This page records a search for the biaxial strain in the (0001) plane that brings the in-plane stress of ScRuP (P-62m) to -4.718 GPa (tolerance 0.700 GPa), using PET-OMAD-S in UPET. I have -2, -1, +1 and +2 % to choose from when setting up runs, and nothing in between.

First run: +1 %, result 3.187 GPa. The result so far is too high. Since more stretching needs more tensile stress, I moved to -2 %, which gives -6.369 GPa. Since -2 % and +1 % bracket the target, the next run is at -1 %, between them, giving -3.043 GPa. The two neighbouring settings -2 % and -1 % enclose the target of -4.718 GPa, but both results miss it by more than the tolerance. The best I have is -2 %, which gives -6.369 GPa. By linear interpolation, the target would sit at about -1.5 %.